Tuning the density of ZnSe (zinc blende) by biaxial strain in the (001) plane

This section determines the biaxial strain in the (001) plane at which the density of ZnSe (zinc blende) reaches 5.12 g/cm³, within 0.01 g/cm³, using PET-MAD-S 1.6 calculations in UPET 0.3.1. Calculations are available only at the settings 0, +1.2, +2.4 and +3.6 %.

At +2.4 %, the initial run gives 5.17 g/cm³.

Physical reasoning fixes the next step. The present value is too high, and stretching a crystal usually lowers its density, so the search continues with +3.6 %, giving 5.12 g/cm³.

This satisfies the tolerance, which concludes the search.